For Si7Ge3Sn2 (Cm), the question is which share of Ge replaced by C gives a volume per atom of 21.2 Å³ within 0.4 Å³. Each run is a PBE calculation in VASP 6.6.1. Calculations are available only at 0, 33.3, 66.7 and 100 %.

Starting at 100 %, the run gives 16.0 Å³. A value below the target at the end of the range leaves only one direction open. The run with 33.3 % comes next and gives 21.2 Å³. The result lies within the tolerance, and the search stops here.